At which share of Ba replaced by Sr does the maximum zone-centre vibration frequency of Ba4BiSb (I4mm) reach 91.3 cm⁻¹, within 1.0 cm⁻¹? We answer this with SevenNet-0 calculations in SevenNet. Only 0, 25, 50 and 100 % can be chosen as settings for a run.

The starting run at 25 % comes out at 87.0 cm⁻¹. Too low. With only one point we do not yet know which way to move, so we run at 50 % and get 91.0 cm⁻¹. This is close enough to 91.3 cm⁻¹, so the search is complete after two runs.